The lattice parameter a of Ge (diamond) is calculated at several values of pressure with Tersoff in LAMMPS, until it reaches 5.624 Å to within 0.006 Å. Results can only be obtained for 0, 1.5, 3, 4.5 and 6 GPa.

The search begins at 0 GPa, which gives 5.657 Å. At this stage the result is too high. It is known that pressure usually shortens the lattice parameters, so the search moved to 3 GPa, which gave 5.588 Å.

On a linear estimate from the two latest runs, the target lies near 1.4 GPa. The nearest setting is 1.5 GPa, giving 5.621 Å. This lies within the tolerance, so the search ends here.